The question here is what pressure brings the lattice parameter c of Zn2GaAgO4 (P2/m) to 6.4973 Å, to within 0.0020 Å. Calculations with PBE+D3 in SIESTA 5.4.2 answer it. For this check, the available settings are 0, 2, 4 and 6 GPa, so the answer has to come from one of those.

Starting point 0 GPa, result 6.4929 Å.

First run: an extreme setting, and the value is too low. There is nothing further out in that direction, so the search moves the other way. 2 GPa gives 6.4977 Å.

With 6.4977 Å at 2 GPa, the target is met. The search took two runs in all.

For exactly 6.4973 Å, interpolation between the runs gives roughly 1.83 GPa.